# Tuning the mean nearest-neighbour distance of MnCoNiPt (Pmmm) by biaxial strain in the (001) plane

The task is to locate the biaxial strain in the (001) plane for which the mean nearest-neighbour distance of MnCoNiPt (Pmmm) equals 2.502 Å, with a tolerance of 0.003 Å. All runs use PBEsol in VASP. Calculations are available only at -1.5, 0, +1.5 and +3 %, so the question can be answered only for these settings.

The first run, at 0 %, gives 2.543 Å. As the result is too high and stretching a crystal usually moves its atoms apart, the search moves to -1.5 %. That run gives 2.504 Å. Since the target of 2.502 Å is met within the tolerance, the search stops here.